The aim was to find the thickness of a film with (0001) faces for which Te (P3_221) has a mean nearest-neighbour distance of 2.797 Å, to a tolerance of 0.010 Å. Calculations were carried out with PBEsol in GPAW. Runs are available at 4, 9.9, 15.9 and 21.8 Å and at no other settings.

The search started at 4 Å, where the value obtained was 2.588 Å. An extreme setting was used for the first run, and its value fell short of the target. The remaining candidates therefore all lay to one side of it. Moving to 15.9 Å gave 2.839 Å. Since the target falls between the values obtained at 4 Å and 15.9 Å, we chose 9.9 Å, which lies between them, and obtained 2.799 Å. The result is within the tolerance, and no further runs were needed. In total the search took three runs.

The runs set out above are listed again below, in the order in which they were completed.

| thickness (Å) | mean nearest-neighbour distance (Å) |
|---|---|
| 4 | 2.588 |
| 15.9 | 2.839 |
| 9.9 | 2.799 |